Finding the thickness of a film with (101) faces that gives Hf2Si (I4/mcm) the wanted density of states near the Fermi level

We want to find the thickness of a film with (101) faces at which Hf2Si (I4/mcm) has a density of states near the Fermi level of 0.941 states/eV per atom, give or take 0.002 states/eV per atom. To find it, we run LDA in Quantum ESPRESSO 7.5. The set of possible runs is limited to 4, 6, 8 and 10 Å.

Our first setting is 4 Å, and it gives 0.946 states/eV per atom. So the opening run was at the edge of the range, and it gave too high a value. There is no room to go further out, which means every remaining candidate is on one side. We take 6 Å next and get 0.941 states/eV per atom. Since this is within the tolerance of the target value, there is no need for another run.